**Memo: share of Ti replaced by Zr needed to reach a target lattice parameter c for TiSiGe (F222)**

This memo reports a search for the share of Ti replaced by Zr at which TiSiGe (F222) has a lattice parameter c of 9.07 Å, to within 0.02 Å. All runs use r2SCAN in the unnamed code. Runs are available only at 0, 25, 50, 75 and 100 %.

A first calculation at 50 % returns 8.87 Å. That is too low, and one run does not show which way to go. A second run at 0 % gives 8.64 Å. Drawing a straight line through the last two results puts the target near 93 %. At 100 %, the nearest setting available, the result is 9.08 Å. Result within tolerance: 100 %, giving 9.08 Å. Runs made: three runs.